This page records a search for the share of Ta replaced by Hf at which the lattice parameter a of TaNb (P4/nmm) comes to 3.3259 Å, with a tolerance of 0.0006 Å. All runs use PET-OMat-S in UPET 0.3.1. The runs are restricted to 0, 6.25, 12.5 and 25 %. No other settings can be used.

At 0 %, the first value obtained is 3.3182 Å. The first run used the setting at one end of the range, and its value came out too low. That leaves only the settings on one side, so 6.25 % is tried next. It gives 3.3260 Å. That is close enough to the target of 3.3259 Å, and the search stops after two runs. An interpolation between the runs puts exactly 3.3259 Å at roughly 6.17 %.